The target is a change in volume per atom of -3.671 % for Zr4In2BO (P-3m1), with a tolerance of 0.200 %. We vary the pressure and compute each setting with PET-OMAD-S in UPET 0.3.1. We restrict the calculations to the settings 2, 4, 6 and 8 GPa, since the setup admits no others.

The first run, at 6 GPa, gives -5.138 %. This is too low, and one run does not show which way to go, so we make a second run at 8 GPa. It gives -6.485 %. A straight line through the two latest runs points to about 3.8 GPa. The closest available setting, 4 GPa, returns -3.639 %. The value falls within the tolerance. We stop the search.